A target Fermi velocity of 7.890 ×10⁵ m/s, with a tolerance of 0.009 ×10⁵ m/s, is set for Mo (bcc). The required pressure is located by calculations with PBE in VASP. No settings other than 0, 1.5, 3 and 6 GPa can be used for runs.

The search is started at 0 GPa, where 7.807 ×10⁵ m/s is obtained. The first run was made at one end of the available settings, and its value was too low. Only settings on one side remain, so 3 GPa was run next. It gave 7.895 ×10⁵ m/s. With this, 7.890 ×10⁵ m/s is reached within the tolerance, and no further setting is tried.